To find the strain along [001] under uniaxial stress giving CaC2 (P-1) an effective hole mass of 1.536 mₑ (tolerance 0.004 mₑ), a series of optB88-vdW calculations was carried out in CP2K 2026.2. Structural relaxation was carried out separately, with PBEsol, before these values were calculated. The settings open to calculation are limited to -3, -1.5, 0, +1.5 and +3 %.

At 0 %, the first calculation gives 2.207 mₑ. This lies above the target. To establish the direction, a second run is carried out at -1.5 %, which gives 2.215 mₑ. Reversing direction, the next run at +1.5 % gives 1.544 mₑ. Continuing in the same direction, the next run at +3 % gives 1.526 mₑ. No available setting reaches 1.536 mₑ within the tolerance. The adjacent settings +1.5 % and +3 % give results on either side of it. Setting +1.5 % is the closer, with 1.544 mₑ, and a linear estimate between the two gives about +2.2 %.